PbTiO3 (P4mm): finding the isotropic strain that gives a chosen band gap

At what isotropic strain does the band gap of PbTiO3 (P4mm) reach 1.60 eV, within 0.03 eV? Calculations with PBE in the unnamed code answer this question. The available runs are limited to -5.06, 0, +2.31, +5.26 and +5.83 %.

The search starts at 0 %, where the value is 1.98 eV. With the value above the target, a probe at +5.26 % follows. It returns 2.14 eV. The direction was wrong, so the search reverses. The run at -5.06 % gives 1.61 eV. The result of 1.61 eV at -5.06 % meets the target. In total, three runs were needed.